We want the volume per atom of TiO2 (P4_2/mnm) to be 10.121 Å³, within 0.005 Å³. The question is which strain along [001] under uniaxial stress gives this. Calculations with LDA in CP2K answer it. Only the following settings can be computed: 0, +1, +2 and +3 %.

First, a run at 0 %. This gives 10.058 Å³.

The value so far is too low. We know that stretching a crystal usually gives it more volume. So the next setting is +2 %, on the side this points to. It gives 10.119 Å³.

That is within the tolerance, and no further run is needed.